Strain normal to the plane of NaLiC2 (C2/c) as a function of biaxial strain in the (001) plane

To locate the biaxial strain in the (001) plane that brings the strain normal to the plane of NaLiC2 (C2/c) to 1.35 % (tolerance 0.10 %), we carried out a series of MACE-MPA-0 calculations with MACE 0.3.16. Calculations are available only at the following settings: -1.5, -0.75, +0.75 and +1.5 %.

The first setting, +1.5 %, gives a value of -1.31 %. Because a crystal that is stretched in a plane usually gets thinner across it, a value that is too low indicates on which side the target lies. The next run was therefore made at +0.75 % and yielded -0.67 %.

The straight line through the last two points meets the target at roughly -1.62 %. We therefore ran -1.5 %, the nearest available setting, and obtained 1.36 %. The target is thus met at -1.5 %, where the calculation gives 1.36 %.